RuSe2 (Pa-3): adjusting pressure to reach a set Poisson's ratio

Task: find the pressure at which the Poisson's ratio of RuSe2 (Pa-3) reaches 0.247, within 0.001. Calculations with PBEsol in Quantum ESPRESSO 7.5 answer this. The available settings are 0, 1.5, 3, 4.5 and 6 GPa, and nothing in between can be run.

Starting at 0 GPa yields 0.236.
Already at an end of the range, the first run gave a value that is too low. That leaves settings on one side only. Next is 3 GPa, which gives 0.247.
This lies within the tolerance. Done in two runs.